AlCuTe2 (I-42d): the biaxial strain in the (001) plane is sought at which the density equals 5.381 g/cm³ within 0.006 g/cm³. Runs use PBEsol in the unnamed plane-wave code. Runs are available only at -2.4, -1.6, -0.8 and 0 %.

At 0 % the result is 5.349 g/cm³. Current result: too low. Because stretching a crystal usually lowers its density, the search moves to −1.6 %. Result: 5.423 g/cm³. A straight line through the last two runs reaches the target at about −0.69 %. The nearest available setting, −0.8 %, gives 5.385 g/cm³. This meets the target of 5.381 g/cm³ within tolerance, so no further runs are needed.